### Identifying a crystal with a specified density among crystals of space group R3m that contain phosphorus

Among 11 crystals of space group R3m that contain phosphorus, a crystal is sought whose density lies within 0.1 g/cm³ of 4.0 g/cm³. The density is obtained candidate by candidate from PBEsol calculations in VASP.

The mean atomic mass of each candidate is already known and is listed in the following table.

| candidate | mean atomic mass (u) |
|---|---|
| MgPbAsP | 84 |
| GaSb3As3P | 86 |
| Al2Ga5As5P2 | 60 |
| AlGa6As5P2 | 63 |
| In2Pd3PCl | 88 |
| AlSbP2 | 53 |
| MgSnAsP | 62 |
| MgSiAsP | 40 |
| AlB4As2P3 | 31 |
| MgGeAsP | 51 |
| TiCdP2 | 56 |

Within crystals of space group R3m that contain phosphorus, earlier results suggest that the density is mostly higher where the mean atomic mass is higher. The candidates are chosen with this in mind.

The first candidate is GaSb3As3P, whose density comes out as 4.7 g/cm³. Since the value exceeds the target, the next candidate was chosen with a lower mean atomic mass. This is MgPbAsP, at 84 u, and the result was 5.1 g/cm³. The outcome for MgPbAsP departs from the rule of thumb, as it moved away from the target. This shows that mean atomic mass alone does not decide the matter. The search goes on. As the value is too high, the search moved to a lower mean atomic mass, taking MgSnAsP (62 u). The outcome was 3.9 g/cm³. This crystal is therefore the one sought, and the search is concluded after three runs.